Which of 12 crystals that contain zinc has a mean nearest-neighbour distance of 2.4075 Å, within 0.0200 Å? Candidates were calculated one after another with SCAN+rVV10 in VASP. Known values of the mean atomic mass for all candidates are given in the following table.

| candidate | mean atomic mass (u) |
|---|---|
| ZnS (zinc blende) | 48.72 |
| HfZnN2 (P3m1) | 67.97 |
| ZnHg3S4 (P-43m) | 99.42 |
| ZnTe (zinc blende) | 96.49 |
| MgZn3Se4 (P-4m2) | 67.04 |
| Zn6Mo (Fm-3m) | 69.75 |
| Zn3CdSe4 (P-4m2) | 78.05 |
| ZnO (CsCl type) | 40.69 |
| Mg2ZnTe3 (P-3m1) | 82.80 |
| ZnS (P6_222) | 48.72 |
| Zn3HgSe4 (P-4m2) | 89.08 |
| MgZn2Al3Sb3Te3 (Cm) | 82.01 |

Among crystals that contain zinc, a higher mean atomic mass has mostly gone with a larger mean nearest-neighbour distance in earlier results. The search was guided by this relation.

With ZnS (zinc blende) as the first candidate, the mean nearest-neighbour distance is 2.3205 Å. The result falls short of the target. Moving to a higher mean atomic mass, we calculated HfZnN2 (67.97 u) and obtained 2.0196 Å. Moving away from the target, the result of HfZnN2 shows that the mean atomic mass is not the only relevant factor. We continued with further candidates. Being too low, the value calls for a higher mean atomic mass. For ZnHg3S4, with 99.42 u, the result is 2.4146 Å. The search among crystals stopped here, with the sought crystal identified after three runs.